Calculations with r2SCAN, performed in GPAW 26.7.0, are used to find the biaxial strain in the (001) plane at which CdCu2GeSe4 (I-42m) has a mean nearest-neighbour distance of 2.440 Å, allowing a deviation of 0.001 Å. Calculations are available only at the settings -2, -1, 0, +1 and +2 %.

The search begins at -1 %, where the result is 2.435 Å.

The value so far is too low. Since stretching a crystal usually moves its atoms apart, the next run used 0 %, which gave 2.440 Å.

The result falls within the tolerance, which ends the search after two runs.